**Which of the crystals of space group R3m has the maximum zone-centre phonon frequency without LO shift we want**

Which of 14 crystals of space group R3m has a maximum zone-centre phonon frequency without LO shift of 656.4 cm⁻¹, to within 30.0 cm⁻¹? To find out, the maximum zone-centre phonon frequency without LO shift is calculated for one candidate at a time with LDA in SIESTA.

For each candidate, the mean nearest-neighbour distance has already been calculated. Those values are as follows.

```
candidate  mean nearest-neighbour distance (Å)
In2AsN                                   2.284
Mg2SbBr                                  2.724
Nb3ReS8                                  2.405
GaInS2                                   2.428
MgSiSeC                                  2.011
Mg2BiBr                                  2.780
Mg2PBr                                   2.490
Mg2AsBr                                  2.555
NiPtTe2                                  2.532
BN                                       1.447
MgPbSeC                                  2.317
MgCdSe2                                  2.564
MgGeSeC                                  2.090
MgPbSe2                                  2.651
```

For crystals of space group R3m, past results indicate that the mean nearest-neighbour distance and the maximum zone-centre phonon frequency without LO shift tend to move in opposite directions. A larger mean nearest-neighbour distance therefore points to a lower maximum zone-centre phonon frequency without LO shift, which informs the next choice.

For NiPtTe2, the first crystal calculated, the maximum zone-centre phonon frequency without LO shift is 240.7 cm⁻¹. That is too low, so the next candidate should have a smaller mean nearest-neighbour distance: MgGeSeC, with 2.090 Å. It gives 782.0 cm⁻¹. From the last two results, the linear estimate is a mean nearest-neighbour distance of about 2.193 Å. In2AsN comes nearest among those not yet tried, with 2.284 Å, and gives 483.4 cm⁻¹. Here the search runs out of candidates. The guiding rule and the figures gathered over three runs suggest that the crystal in question ought to have a mean nearest-neighbour distance between 2.090 Å and 2.284 Å. None of the untried crystals falls within those bounds, however. The best result remains that of MgGeSeC, at 782.0 cm⁻¹.